The task is to find, among 11 films with (100) faces, one with an ionisation energy of 6.5 eV, give or take 0.2 eV. Candidates are calculated one by one with HSE06@PBE in GPAW 26.7.0. Before any of these values were calculated, the structures were relaxed using PBE. Earlier calculations already give the band gap of each candidate, as the table below shows.

```
candidate       crystal structure    film  band gap (eV)
As2Te3(100)                  C2/m  20.9 Å            0.9
GaIn2AsP2(100)               Imm2   4.2 Å            2.5
LiAgF2(100)                Pmn2_1   9.4 Å            2.8
AlGaTeO6(100)             P-42_1m   6.9 Å            2.8
SrBr2(100)                   Pnma  17.3 Å            5.5
YAl3N4(100)                  C2/m   9.9 Å            2.3
HfSnO4(100)               P-42_1m   4.8 Å            3.9
Li3PS4(100)                 I-42m  14.0 Å            3.1
BaClF(100)                 P4/nmm   8.9 Å            6.4
Na4ZrCO6(100)                  C2  14.0 Å            4.4
AlIn2AsP2(100)               Imm2   6.2 Å            1.3
```

Earlier results for films with (100) faces show that those with a larger band gap mostly have a higher ionisation energy as well, which helps to guide the choice.

We start with AlIn2AsP2(100), which gives 5.8 eV. The result falls short, pointing to a crystal with a larger band gap. We take YAl3N4(100), at 2.3 eV, and obtain 4.6 eV. Contrary to the rule of thumb, YAl3N4(100) takes us further from the target, a reminder that the band gap is not the whole story. We carry on. To bring the value up, the next choice has a larger band gap: HfSnO4(100), at 3.9 eV, giving 9.0 eV. Joining the last two results with a straight line gives a band gap of about 3.0 eV for the target, and among the remaining crystals Li3PS4(100) (3.1 eV) lies nearest. Its result is 6.5 eV. This crystal is the one the search set out to find.